We want to find the biaxial strain in the (010) plane that brings the mean nearest-neighbour distance of Ti2TaNbSi2Ge2 (Pmm2) to 2.6302 Å, within 0.0040 Å. The mean nearest-neighbour distance is calculated with PBE, using VASP. The available settings are limited to -1, 0, +1 and +2 %, and no runs are possible between or beyond them.

At +1 %, the first calculation gives 2.6061 Å. The value so far is too low. Since stretching a crystal usually moves its atoms apart, the next run moves to +2 %, which gives 2.6312 Å. That is within the accepted range of the target, so the search finishes here. Interpolation between the runs puts the exact value of 2.6302 Å at about +1.96 %.